Here we search among 12 crystals that contain tin for one with an effective electron mass of 0.74 mₑ, within 0.02 mₑ. Each candidate is calculated in turn with rev-vdW-DF2 in Quantum ESPRESSO.

From earlier calculations, the band gap of each candidate is already known, and the table below lists these values.

```
candidate	band gap (eV)
Sn8Te5S3 (Cm)	0.51
ZnSn3O4 (P4mm)	1.23
ZrSn4Se2S8 (P3m1)	0.57
SnPb3I8 (P3m1)	1.94
PbSnS2 (R3m)	0.73
MgZn2SnO4 (Cm)	0.94
Zn2Ge3Sn3O8 (P4mm)	0.98
SnPb2I6 (P3m1)	1.93
GeSnO2 (Aem2)	1.54
Ge3SnO6 (R3)	2.96
BaSnCl4 (R-3m)	3.63
Ge4SnTe2S3 (R3m)	0.34
```

Previous results for crystals that contain tin point to a simple trend, in which those with a larger band gap mostly also have a larger effective electron mass. The choice of candidates follows this trend.

For the first candidate, PbSnS2, the calculation gives 0.39 mₑ. The result is below the target, so we pick a crystal with a larger band gap. SnPb2I6, at 1.93 eV, gives 0.34 mₑ. The rule of thumb fails for SnPb2I6, whose result lies further from the target. So the band gap is not all that counts. We continue. To bring the result up, we choose BaSnCl4, whose band gap is larger at 3.63 eV. The calculation gives 0.75 mₑ. This crystal meets the target of 0.74 mₑ within the tolerance, which ends the search after three runs.